## Target minimum direct gap within a set of crystals of space group Amm2

We look for a crystal among 15 crystals of space group Amm2 with a minimum direct gap of 2.816 eV, to within 0.100 eV. Each run covers one candidate, with PBEsol in VASP. The formation energy of each candidate is known from earlier calculations:

| candidate | formation energy (eV/atom) |
|---|---|
| PbZrO3 | −2.568 |
| Al5GaN6 | −1.238 |
| CaHf2SnO6 | −3.037 |
| Li2BrCl | −1.678 |
| SrHf2PbS6 | −1.454 |
| Sc3Al2BN6 | −1.221 |
| TlSbF8 | −2.030 |
| TiSnO3 | −2.377 |
| Al2GaInSbAs3 | −0.269 |
| LiBiS2 | −0.638 |
| KZr2BiO6 | −2.706 |
| Al4AsP3 | −0.535 |
| Zr2AlTlO6 | −2.678 |
| SrCa2Ti3O9 | −3.247 |
| NaLaTi2O6 | −3.165 |

Earlier results for crystals of space group Amm2 show that those with a higher formation energy mostly have a smaller minimum direct gap. This guides the choice.

1. We start with Al4AsP3. Its minimum direct gap comes out as 1.307 eV.
2. The result is below the target, so the next candidate has a lower formation energy. TlSbF8, at −2.030 eV/atom, gives 1.648 eV.
3. This is too low, so next is a crystal with a lower formation energy: CaHf2SnO6, with −3.037 eV/atom. It gives 2.952 eV.
4. The last two results, joined by a straight line, point to a formation energy near −2.932 eV/atom. Among those left, KZr2BiO6 at −2.706 eV/atom is closest, and it gives 3.908 eV.
5. With KZr2BiO6, the value moved away from the target despite the guide, so formation energy does not account for everything. Further candidates follow. Since the value is too high, we pick TiSnO3, whose formation energy is higher at −2.377 eV/atom. The result is 1.856 eV.
6. Linear estimate from the last two results: formation energy about −2.531 eV/atom. Nearest remaining: PbZrO3, with −2.568 eV/atom, giving 2.826 eV.

That matches the target of 2.816 eV, so this crystal is the one sought. The search ends after six runs.